## The longitudinal speed of sound across crystals that contain cadmium: finding a match

We search 12 crystals that contain cadmium for a longitudinal speed of sound of 3.51 km/s, allowing a deviation of 0.06 km/s. The calculations, one candidate at a time, use PBEsol in VASP.

From earlier calculations we know the volume per atom of each candidate, and these values are collected in the table that follows.

| candidate | structure | volume per atom (Å³) |
|---|---|---|
| Cd6SeS5 | P3m1 | 25.4 |
| ZnCd3Se3S | Amm2 | 25.8 |
| MgCdSi2As4 | I-4 | 23.6 |
| ZnCd3Te2Se2 | P3m1 | 29.6 |
| BaCd3F8 | Pm-3m | 14.5 |
| Mg3CdTe2Se2 | Pmmm | 23.6 |
| In2CdSnAs2P2 | Fmm2 | 26.6 |
| TlCd | P4/mmm | 25.2 |
| Mg4ZnCdO6 | P-3m1 | 10.0 |
| Cd4Te3Se | Amm2 | 32.7 |
| CdSn2Te2Se | P3m1 | 28.1 |
| CdPbP2 | P-4m2 | 26.5 |

Earlier results for crystals that contain cadmium show that those with a larger volume per atom mostly have a lower longitudinal speed of sound, and we use this to guide the choice of candidates.

Our first choice is ZnCd3Se3S. Its longitudinal speed of sound is 3.85 km/s. Too high. A crystal with a larger volume per atom should bring us closer, so we try In2CdSnAs2P2 with 26.6 Å³, which gives 4.30 km/s. Contrary to the rule of thumb, In2CdSnAs2P2 takes us further from the target. Clearly the volume per atom does not decide everything, and the search goes on. Because the value is above the target, we look for a larger volume per atom and take ZnCd3Te2Se2 (29.6 Å³). Its result is 3.50 km/s. The search among the crystals is complete, since this one meets the target of 3.51 km/s.